This memo sets out a search among 12 single layers for an effective hole mass of 0.32 mₑ within 0.01 mₑ, calculating one candidate at a time with rev-vdW-DF2 in Quantum ESPRESSO.

Previous calculations provide the minimum direct gap for each candidate, as follows.

| candidate | minimum direct gap (eV) |
|---|---|
| InSiTe3 | 0.845 |
| AlTlBr4 | 3.069 |
| CdPSe3 | 1.564 |
| HfPtSe2S2 | 0.887 |
| Si3H | 1.420 |
| Ge2Sn2TeS3 | 0.901 |
| WS2 | 1.885 |
| BN | 4.731 |
| BiIO | 1.863 |
| GeP | 1.707 |
| PtSn2S6 | 1.815 |
| In2BrCl | 2.461 |

Earlier results for single layers show that those with a larger minimum direct gap mostly have a larger effective hole mass. This guides the choice of candidates. The first candidate is PtSn2S6, with an effective hole mass of 0.51 mₑ. Since the value is too high, the search moves to a smaller minimum direct gap and takes InSiTe3 (0.845 eV), which yields 0.32 mₑ. The target is met by InSiTe3, at 0.32 mₑ. The search took two runs.